Using VASP 6.6.1 and PBEsol, the density is calculated for candidates from a set of 13 crystals of space group Pm-3n, one at a time, until a value within 0.60 g/cm³ of 2.95 g/cm³ is found. Known values of mean atomic mass for all candidates:

```
candidate  mean atomic mass (u)
Mg                         24.3
Mn                         54.9
La                        138.9
Ti                         47.9
Sr                         87.6
Au                        197.0
Sc                         45.0
Pt                        195.1
Pd                        106.4
Ba                        137.3
In                        114.8
V3Si                       45.2
Cd                        112.4
```

For crystals of space group Pm-3n, earlier results indicate that mean atomic mass and density mostly rise together: a higher mean atomic mass goes with a higher density. This relation is used to select candidates.

Run 1, Mg: 1.76 g/cm³. The value is too low. Sc, with its higher mean atomic mass of 45.0 u, is calculated next and yields 3.04 g/cm³. The value lies within the tolerance around the target of 2.95 g/cm³, so this crystal is the one sought.